## Search for the share of Te replaced by Se that gives Mg3ZnTe4 (Cmmm) a target volume per atom

Target: a volume per atom of 19.849 Å³ for Mg3ZnTe4 (Cmmm), within 0.300 Å³, reached by adjusting the share of Te replaced by Se. Each run is an r2SCAN calculation in VASP 6.6.1. No settings other than 0, 12.5, 50, 75 and 100 % are available for runs.

The first run is made at 0 %. Result: 25.974 Å³. An extreme setting was used first and produced a result above the target. Only one side of the range is left to search. 12.5 % gave 25.839 Å³. Not far enough yet. Continuing in the same direction, the run at 50 % gives 23.092 Å³. A linear estimate from the last two runs puts the target near 94 %. The closest setting available is 100 %, which gives 20.020 Å³. The target is reached within the tolerance, and the search is stopped.